# Searching among crystals that contain germanium for a target formation energy

For a set of 11 crystals that contain germanium, the task is to find one with a formation energy of −0.492 eV/atom, within 0.080 eV/atom. Candidates are calculated one by one with PBEsol in Quantum ESPRESSO. Earlier calculations give the following values of volume per atom for the candidates.

| candidate | structure | volume per atom (Å³) |
|---|---|---|
| TaAlGe2O6 | Fm-3m | 11.210 |
| VGe2Sb | R3m | 19.147 |
| TaNi6SiGe | P-6 | 11.715 |
| ZnGeP2 | I-42d | 19.649 |
| VMoSi3Ge | Amm2 | 13.324 |
| Zn2SiGeN4 | Pc | 10.790 |
| Ta6WGe7 | C2/m | 17.218 |
| CaGaGeH | P3m1 | 16.861 |
| Zn4SiGeO8 | I-4 | 11.682 |
| ZrCo5PtGe6 | Cmm2 | 13.328 |
| HfZnGeSnO6 | R3 | 12.085 |

The next candidate was chosen using a trend from earlier results for crystals that contain germanium: a larger volume per atom mostly goes with a higher formation energy.

The first calculation, for VGe2Sb, gives 0.166 eV/atom.

Too high, so a crystal with a smaller volume per atom is tried: CaGaGeH, at 16.861 Å³, which gives −0.491 eV/atom.

The result matches the target of −0.492 eV/atom within the tolerance, so this crystal is the one sought.